For MnIr3 (P6_3/mmc), the biaxial strain in the (001) plane that gives a maximum atomic spin moment of 1.97 μB, within 0.02 μB, is sought with PBEsol calculations in VASP. Runs can be made at -2, -1, 0, +1 and +2 % and at no other settings.

The first run, at -1 %, gives 1.94 μB. The value falls short of the target, and the right direction is not yet clear. At +1 %, the result is 2.11 μB.

One side of the target is at -1 %, the other at +1 %. The run at 0 %, between them, gives 2.02 μB. The search ends without a match. The target of 1.97 μB falls between the results for -1 % and 0 %, both outside tolerance. -1 % comes closest with 1.94 μB, and linear interpolation puts the target at about -0.6 %.